The band gap of crystals with the wurtzite structure and the search for a given value

The question was which of 9 crystals with the wurtzite structure has a band gap of 2.31 eV, within 0.20 eV. The band gap had to be calculated with G0W0@LDA in ABINIT for one candidate at a time. For the structures themselves, I relied on an earlier relaxation with r2SCAN. The table below lists the mean atomic mass of each candidate, which was known beforehand:

```
candidate	mean atomic mass (u)
InP	72.9
AlN	20.5
AlP	29.0
AlAs	51.0
SiC	20.0
ZnS	48.7
MgO	20.2
GaAs	72.3
SiGe	50.4
```

For crystals with the wurtzite structure, earlier results indicate that the band gap is mostly smaller where the mean atomic mass is higher. The choice of candidates followed this.

I began with InP, whose band gap came out as 1.20 eV. As the value was too low, I moved to AlAs, whose mean atomic mass of 51.0 u is lower. It gave 2.18 eV. This crystal is therefore the one sought, found after two runs.